The question here is which share of Sn replaced by Si brings the volume per atom of SnO2 (rutile) to 8.879 Å³, within 0.200 Å³. We answer it with PBEsol calculations in VASP. Only 0, 25, 50, 75 and 100 % are available as settings for the runs.

To begin with, a run at 0 % gives 12.214 Å³.

The opening run sat at one end of the range of settings, and its value was too high. With only one direction left to explore, we move to 50 %, which produces 10.039 Å³.

The last two runs, joined by a straight line, reach the target at roughly 77 %. So the next run is at 75 %, the nearest setting available, giving 8.941 Å³.

This is close enough to the target of 8.879 Å³, and the search stops.